### Which of the crystals of space group P6_3/mmc that contain carbon has the wanted volume per atom?

Here it is shown how one of 10 crystals of space group P6_3/mmc that contain carbon can be found with a volume per atom within 0.2 Å³ of 12.0 Å³. Each calculation is made with PBEsol in GPAW and covers a single candidate. For all candidates, the mean atomic mass is known in advance. It is given in the table below.

```
candidate  mean atomic mass (u)
Hf2CS                     100.3
WC2                        69.3
HfNb4C3                    73.3
Nb2SnC                     79.1
Nb3Al3C5                   38.2
CO2                        14.7
Nb2GeC                     67.6
Mo3C2                      62.4
Ta3Al3C5                   62.2
Hf3C2                     111.9
```

Earlier results for crystals of space group P6_3/mmc that contain carbon show that those with a higher mean atomic mass mostly have a larger volume per atom. This is used to guide the choice of the next candidate.

The calculation is first made for Ta3Al3C5, giving 11.0 Å³.

A higher mean atomic mass should bring the value up, so HfNb4C3 is chosen, with 73.3 u. Its result is 13.4 Å³.

By a linear estimate through the last two points, a mean atomic mass of about 66.8 u would be needed. Of the candidates not yet calculated, Nb2GeC comes nearest, at 67.6 u, and its result is 14.0 Å³.

The rule of thumb does not hold for Nb2GeC: its result has moved away from the target. Other factors besides mean atomic mass must play a part, and the search is continued. A lower mean atomic mass should bring the value down, so Mo3C2 is chosen, with 62.4 u. Its result is 11.9 Å³.

The crystal that was sought has thus been found.